Below, the pressure is varied for NbRu (P4/mmm) until its density lies within 0.020 g/cm³ of 10.586 g/cm³. The calculations were done in Quantum ESPRESSO with PBEsol. Keep in mind that runs exist for 0, 3, 6 and 12 GPa only.

At 3 GPa, the first run gives 10.545 g/cm³.

Given that the value is too low and that pressure raises the density, the appropriate next setting is 12 GPa. It yields 10.883 g/cm³.

The target lies between the results at 3 GPa and 12 GPa, so the next run is at 6 GPa, between the two. It gives 10.661 g/cm³.

Neither 3 GPa nor 6 GPa, which are adjacent settings, gives a result within the tolerance, although 10.586 g/cm³ falls between their results. Of the two, 3 GPa is closer, with 10.545 g/cm³. A linear estimate places the crossing at about 4.1 GPa.

Here are all the runs from this section, in the order they were made.

| pressure (GPa) | density (g/cm³) |
|---|---|
| 3 | 10.545 |
| 12 | 10.883 |
| 6 | 10.661 |